# Finding the biaxial strain in the (110) plane that gives Sc3In2N5 (I4/mmm) a chosen density

Which biaxial strain in the (110) plane gives Sc3In2N5 (I4/mmm) a density of 5.84 g/cm³, to within 0.01 g/cm³? MACE-MPA-0 runs in MACE 0.3.16 settle this. Only the settings -0.75, 0, +0.75 and +1.5 % are available for runs.

A first run at 0 % yields 5.95 g/cm³.

The result so far is too high. As stretching a crystal usually lowers its density, the search moves to +1.5 %, which yields 5.84 g/cm³.

That is within the tolerance. The search stops here, after two runs.